Goal: a density of 7.469 g/cm³ (within 0.020 g/cm³) for Ta3NbN4O4 (Cm), reached by changing the biaxial strain in the (001) plane. Calculations were done with PBEsol in VASP 6.6.1. The possible settings were 0, +1, +2 and +3 %, and runs were restricted to these.

The search began at 0 %. The result was 7.793 g/cm³. Because stretching a crystal usually lowers its density and the last result was too high, the next setting followed directly: +1 %. Its run gave 7.684 g/cm³. The last two runs, joined by a straight line, pointed to about +3.0 %. The next run was at +3 %, the nearest available setting, and gave 7.460 g/cm³. The value was within the tolerance, so we stopped after three runs.